This memo tracks a search on TlBiS2 (R-3m). The pressure is varied until the band gap is 0.83 eV within 0.01 eV. All runs use HSE06@PBE in GPAW 26.7.0. The crystal structures were relaxed beforehand with r2SCAN. The run grid is fixed at 0, 0.5, 1, 1.5 and 2 GPa. Points between these settings cannot be run.

We begin at 0 GPa and get 0.88 eV.

Too high on the first run, which used an end setting. The remaining settings all lie on one side. Next: 1 GPa. Result: 0.79 eV.

The last two points, joined by a straight line, hit the target near 0.56 GPa. Next run: 0.5 GPa. Result: 0.83 eV.

This is within the tolerance. The search ends after three runs.